**Finding the biaxial strain in the (0001) plane that gives Ti2Nb3VN6 (P3m1) a target density**

The question addressed here is what biaxial strain in the (0001) plane gives Ti2Nb3VN6 (P3m1) a density of 6.83 g/cm³, to within 0.01 g/cm³. Each step is a calculation with PET-OMat-S, carried out in UPET. The available settings are limited to 0, +1, +2 and +3 %.

The first run, at 0 %, gives 6.93 g/cm³.

It is known that stretching a crystal usually lowers its density. As the value at this point was too high, +2 % was chosen next and returned 6.83 g/cm³.

As this is close enough to the target of 6.83 g/cm³, no further runs were needed.